Finding the pressure that gives InAlSb2 (P-4m2) a target lattice parameter c

The aim is to find the pressure at which InAlSb2 (P-4m2) has a lattice parameter c of 6.2850 Å (tolerance 0.0100 Å). Calculations were run with r2SCAN in VASP 6.6.1. The available settings are limited to 0, 2, 4 and 8 GPa.

The search begins at 4 GPa, which yields 6.2178 Å. The value so far is too low. Since pressure usually shortens the lattice parameters, the next run used 2 GPa, which gave 6.2871 Å. This meets the target within the tolerance, and the search finished after two runs. For exactly 6.2850 Å, interpolation between runs gives a setting of about 2.06 GPa.